The biaxial strain in the (001) plane that gives FeS2 (Pnnm) a chosen maximum zone-centre phonon frequency without LO shift

The maximum zone-centre phonon frequency without LO shift of FeS2 (Pnnm) should come to 437 cm⁻¹, within 3 cm⁻¹. The biaxial strain in the (001) plane that achieves this is sought with PBE in CP2K. The available settings are -2, -1, 0, +1 and +2 %, and nothing in between can be run.

Run one: −2 %, giving 489 cm⁻¹. Already at an end of the range, the first run gave a value that is too high. That leaves settings on one side only. Next is 0 %, which gives 463 cm⁻¹. By a linear estimate, the target lies near +2.0 %. The next run uses the nearest setting, +2 %, and returns 437 cm⁻¹. This lies within the tolerance. Done in three runs.